# Mean nearest-neighbour distance of InP (zinc blende) as a function of share of P replaced by As

Question: at which share of P replaced by As does the mean nearest-neighbour distance of InP (zinc blende) reach 2.589 Å, within 0.001 Å? We answer this with GFN1-xTB calculations in tblite. The list of possible settings is fixed: 0, 25, 50, 75 and 100 %. Runs at other settings are not possible.

The first run, at 50 %, gives 2.594 Å.

The result lies above the target. A second run at 100 % should show the direction. It gives 2.635 Å.

The last step went the wrong way. The next run is on the other side, at 25 %. It gives 2.590 Å.

This matches 2.589 Å within the tolerance. No further runs are needed.